Which of 14 films that contain phosphorus has an electron affinity of 3.6 eV, within 0.1 eV? The electron affinity is calculated for one candidate at a time. The calculations use PBEsol in Quantum ESPRESSO. The band gap of every candidate is known from earlier calculations. Here they are.

\begin{tabular}{lrrr}
\hline
candidate & crystal structure & film & band gap (eV) \\
\hline
Ga5As4P(11-20) & R3m & 6.0 Å & 0.184 \\
BPC2(110) & P222\_1 & 11.4 Å & 0.367 \\
In2PN(11-20) & P3m1 & 7.6 Å & 0.662 \\
AlGa2As2P(010) & Imm2 & 4.0 Å & 1.599 \\
B4PN3(11-20) & P3m1 & 4.0 Å & 0.150 \\
Al3Ga2P5(010) & Cm & 7.7 Å & 1.226 \\
Al2GaInP4(11-20) & P3m1 & 7.8 Å & 1.783 \\
GaIn4As4P(010) & Imm2 & 4.2 Å & 0.881 \\
ZnPbPF(100) & P4/nmm & 4.0 Å & 1.440 \\
Ga2InP3(110) & Cmc2\_1 & 3.9 Å & 2.145 \\
Ga3SbAsP(010) & Imm2 & 8.1 Å & 0.581 \\
GaIn2As2P(010) & Cm & 6.2 Å & 0.386 \\
AlGa2P3(100) & C2 & 17.3 Å & 1.018 \\
Al2GaP3(100) & Imm2 & 5.8 Å & 0.361 \\
\hline
\end{tabular}

Among films that contain phosphorus, a larger band gap mostly goes with a smaller electron affinity. Earlier results show this. We use it to pick the next candidate.

1. The first candidate is In2PN(11-20). Its electron affinity comes out at 4.6 eV.
2. The result is above the target. A crystal with a larger band gap is needed. Al2GaInP4(11-20) has a band gap of 1.783 eV, and it gives 3.9 eV.
3. That is too high. So the next crystal should have a larger band gap. The choice is Ga2InP3(110), with a band gap of 2.145 eV. It gives 3.6 eV.

The value lies within the tolerance. The crystal we wanted has been found.